### Screening crystals that contain tellurium by effective electron mass

Calculations with PBEsol+D3(BJ) in SIESTA are run on 11 crystals that contain tellurium, one after the other, until one has an effective electron mass of 0.263 mₑ within 0.006 mₑ. Before these calculations, all structures had been relaxed with r2SCAN. Earlier calculations give the band gap for each candidate. These values are listed below.

```
candidate    structure  band gap (eV)
KNa3In4Te8        P422           0.71
Mg3ZnTe2Se2         C2           2.06
KNaIn2Te4         I422           0.84
NaInTe2         I4/mcm           0.65
Zn2TeSe          I-42d           1.29
MgZnTeSe            Cc           1.83
KInTe2          I4/mcm           1.00
MgZn3Te2Se2         C2           1.52
AlAgTeS             C2           1.16
AlAgTeS             P1           1.13
K3NaIn4Te8        P422           0.89
```

Earlier data on crystals that contain tellurium show a trend. A larger band gap mostly comes with a smaller effective electron mass.

1. MgZnTeSe is calculated first. The effective electron mass is 0.135 mₑ.
2. The value is below the target, so we pick a smaller band gap. K3NaIn4Te8 has 0.89 eV and gives 0.254 mₑ.
3. The linear estimate for the band gap is about 0.82 eV. KNaIn2Te4 comes closest among the remaining candidates, at 0.84 eV. Result: 0.260 mₑ.

This is the crystal sought. The search ends after three runs.